PBE calculations in ABINIT 10.8.3 locate the biaxial strain in the (0001) plane that gives MgSiO3 (R-3) a volume per atom of 8.596 Å³, within 0.040 Å³. The setup permits calculations at -3, -1.5, 0, +1.5 and +3 % and at no other settings.

A first calculation at 0 % returns 9.042 Å³.

The current result is too high, and stretching a crystal usually gives it more volume. The search therefore tries -3 % next and obtains 8.617 Å³.

That meets the target of 8.596 Å³ within the tolerance, and the search stops.